This part of the data set asks which of 10 crystals of three elements has a bulk modulus of 44.42 GPa, within 6.00 GPa. The bulk modulus is calculated for one candidate at a time with MACE-MPA-0 in MACE 0.3.16. The following table collects the volume per atom of the candidates, as found in earlier calculations.

| candidate | structure | volume per atom (Å³) |
|---|---|---|
| Si6SnPb | R3m | 24.29 |
| Ti2Al3Rh | Pmm2 | 15.39 |
| NaGaCd2 | F-43m | 22.63 |
| TiVGe2 | P4/mmm | 16.20 |
| TaNb3N4 | Pm-3m | 11.04 |
| Al3Ni2Rh | C2/m | 12.65 |
| GaPd5P | P4/mmm | 15.15 |
| TiAlRu2 | Heusler | 14.25 |
| YAlO3 | R3 | 11.84 |
| In6Sb5As | Cm | 35.02 |

Among crystals of three elements, earlier results suggest that the bulk modulus mostly falls as the volume per atom rises. The search uses this to choose the next candidate.

The first candidate is TiAlRu2, and its bulk modulus comes out as 198.86 GPa. To bring the result down, the search picks a crystal with a larger volume per atom: Si6SnPb (24.29 Å³). It gives 60.49 GPa. The last result is too high, so a crystal with a larger volume per atom is next: In6Sb5As, whose volume per atom is 35.02 Å³. It gives 41.72 GPa. It matches the target of 44.42 GPa, so the search ends here.